For ZnTe (P6_3mc), we search for the pressure that brings the minimum direct gap to 2.898 eV, accepting any result within 0.020 eV. All runs use TASK in GPAW 26.7.0. The structures were not relaxed with the method used for these calculations. They come from an earlier relaxation with HSE06. Runs are available at 0, 1, 2 and 4 GPa and at no other settings.

Starting at 0 GPa, we get a result of 2.537 eV.

With the starting setting at the edge of what is available and its result below the target, the search can only proceed in one direction. It moves to 1 GPa, where the calculation returns 2.638 eV.

A straight line through the last two runs reaches the target at about 3.6 GPa. The nearest available setting is 4 GPa, which gives 2.888 eV.

That is within the tolerance, and the search stops here, after three runs in total.